The task is to determine the strain along [010] under uniaxial stress that brings the mean nearest-neighbour distance of MnFe2Pt (Pmm2) to 2.5616 Å ± 0.0003 Å, by calculations with PBE in VASP. No setting other than -3, -1.5, 0, +1.5 and +3 % is available for a run.

The first run, at 0 %, gives 2.5637 Å. The value is above the target, but the direction of change is not yet known. At -3 %, a second run gives 2.5743 Å. The change was in the wrong direction. A run at +1.5 %, on the other side, gives 2.5614 Å. With the target at 2.5616 Å, the result falls within the tolerance. The search therefore stops. An interpolation between the runs places the exact value of 2.5616 Å near +1.37 %.